## A search among crystals that contain aluminium for a given minimum direct gap

Using PBE in VASP, we calculate the minimum direct gap of 12 crystals that contain aluminium one by one until one reaches 3.3 eV within 0.1 eV.

From earlier calculations, the mean nearest-neighbour distance of each candidate is known:

```
candidate,structure,mean nearest-neighbour distance (Å)
AlGa5As2P4,P3m1,2.37
Al2Ga3AsP4,Imm2,2.39
AlInN2O8,C2,1.48
LuYAl2O6,I-42m,1.97
Al3GaAs2P2,Pm,2.41
AlB4P5,Cm,2.01
AlIn5P6,P-4m2,2.53
Al2Ga5InN8,Cm,1.94
MnAlO3,P-1,1.87
GaAl3N4,I-42m,1.91
AlIn4AsP4,Imm2,2.54
AlIn2As2P,Cm,2.49
```

Earlier work on crystals that contain aluminium shows the minimum direct gap mostly falling as the mean nearest-neighbour distance rises, so candidates with a larger mean nearest-neighbour distance are expected to have a smaller minimum direct gap.

The search starts with AlB4P5 and yields 0.7 eV.

The value falls short, so we move to MnAlO3, with a smaller mean nearest-neighbour distance of 1.87 Å. It returns 1.3 eV.

Too low. The next candidate, AlInN2O8, has a smaller mean nearest-neighbour distance (1.48 Å) and yields 3.3 eV.

That matches the target of 3.3 eV, and the search stops after three runs.